The aim is to find, among 10 crystals of space group P2, one with a formation energy of -1.17 eV/atom within 0.10 eV/atom. Candidates are calculated one at a time with r2SCAN in VASP.

For each candidate, previous calculations provide the mean nearest-neighbour distance, as shown below.

```
candidate  mean nearest-neighbour distance (Å)
ZrTiMoSi6                                2.555
ZrSiGeO6                                 1.693
La2TaNbO8                                2.001
HfSiGeO6                                 1.689
TiSiGeO6                                 1.676
HfTiMoSi6                                2.551
ZrSnTeS3                                 2.472
SnSiO4                                   1.713
HfTiSi2O8                                1.808
ZrTaVSi6                                 2.540
```

For crystals of space group P2, previous results indicate that the formation energy is mostly higher where the mean nearest-neighbour distance is larger. Candidates are chosen accordingly.

1. The calculation for HfTiMoSi6, the first candidate, gives a formation energy of -0.46 eV/atom.
2. This is too high, so a crystal with a smaller mean nearest-neighbour distance is taken next: ZrSnTeS3, whose mean nearest-neighbour distance is 2.472 Å. It gives -0.80 eV/atom.
3. Since the result is too high, La2TaNbO8 is chosen next for its smaller mean nearest-neighbour distance of 2.001 Å. The result is -3.52 eV/atom.

Status: no match. Wanted mean nearest-neighbour distance: between 2.001 Å and 2.472 Å, as inferred from the results so far and the search rule. Untried candidates in that range: none. Closest result: ZrSnTeS3, -0.80 eV/atom.